Which biaxial strain in the (001) plane gives Li5GaTeN2 (P4/mmm) a mean nearest-neighbour distance of 2.1038 Å, within 0.0008 Å? Runs with r2SCAN in VASP are used to find it. Runs are available only at -1, -0.5, 0, +0.5 and +1 %.

Run one is at 0 % and gives 2.1062 Å. The last result was too high. The next setting was chosen on the side indicated by a known effect. That effect is that stretching a crystal usually moves its atoms apart. With -1 %, the value is 2.0993 Å. A linear estimate from the last two runs puts the target near -0.35 %. The closest setting is -0.5 %, which gives 2.1043 Å. The target of 2.1038 Å is reached within the tolerance. The search ends here after three runs.